Finding the biaxial strain in the (0001) plane at which HfW3Mo2N6 (P-3m1) reaches a target strain normal to the plane

Calculations with PBEsol in Quantum ESPRESSO 7.5 determine at which biaxial strain in the (0001) plane the strain normal to the plane of HfW3Mo2N6 (P-3m1) reaches -1.220 % within 0.100 %. Calculations are available only at -2, -1, +1 and +2 %.

Starting at +1 %, the result is -0.599 %.

As a crystal that is stretched in a plane usually gets thinner across it and the result so far is too high, the search moves to +2 %, giving -1.169 %. This is within tolerance of the target, and the search ends.